# Which share of S replaced by O gives SnS2 (Fd-3m) the wanted transverse speed of sound

The aim is the share of S replaced by O at which the transverse speed of sound of SnS2 (Fd-3m) comes to 2.650 km/s, within 0.030 km/s. The runs use PBEsol in VASP 6.6.1. No setting other than 0, 12.5, 50, 75 and 100 % can be run.

The first run, at 100 %, gives 3.122 km/s.

Starting from an end of the range gave a value that was too high. All remaining settings lie on one side, and 75 % is next. The result is 2.932 km/s.

By a linear estimate the target lies at about 38 %. The run at 50 %, the nearest setting, gives 2.743 km/s.

The direction was right, the step too small. At 0 %, further along, the value is 2.487 km/s.

The target sits between the runs at 0 % and 50 %. The run at 12.5 % in between gives 2.579 km/s.

The search ends without a match. The neighbouring settings 12.5 % and 50 % give results on either side of 2.650 km/s, both outside the tolerance. 12.5 % comes closest, with 2.579 km/s. Linear interpolation puts the target at about 29 %.